The question is which of 14 crystals of space group Cmcm has an effective hole mass of 1.02 mₑ, within 0.10 mₑ. The effective hole mass is calculated for one candidate at a time with PBEsol in VASP 6.6.1. The band gap of each candidate is known from earlier calculations and is listed in the following table.

| candidate | band gap (eV) |
|---|---|
| YScInN3 | 0.5 |
| Na2SeO4 | 3.3 |
| ScBiSO2 | 1.4 |
| Na2CrO4 | 2.7 |
| Ca4BiAsO | 0.9 |
| Na2CuP | 0.6 |
| NaIBr2O2 | 2.0 |
| MgZnHF3 | 4.8 |
| CsLiO | 1.6 |
| Li4GeO4 | 4.2 |
| SrBiIO2 | 2.8 |
| Li2SeO4 | 3.5 |
| LaY2NbO7 | 3.0 |
| BaCdSO | 1.6 |

In earlier results for crystals of space group Cmcm, the band gap and the effective hole mass mostly rise together, a larger band gap corresponding to a larger effective hole mass. This trend directs the search.

Starting with LaY2NbO7, one obtains 1.92 mₑ. This is too high, so a crystal with a smaller band gap is taken next: NaIBr2O2, with a band gap of 2.0 eV. It gives 1.86 mₑ. The value lies above the target. Choosing a smaller band gap, the next candidate is Ca4BiAsO at 0.9 eV, giving 0.22 mₑ. Joining the two most recent results by a straight line indicates a band gap of about 1.4 eV. Among those left, ScBiSO2 (1.4 eV) lies nearest and gives 1.04 mₑ. This crystal is therefore the one sought, and the search ends.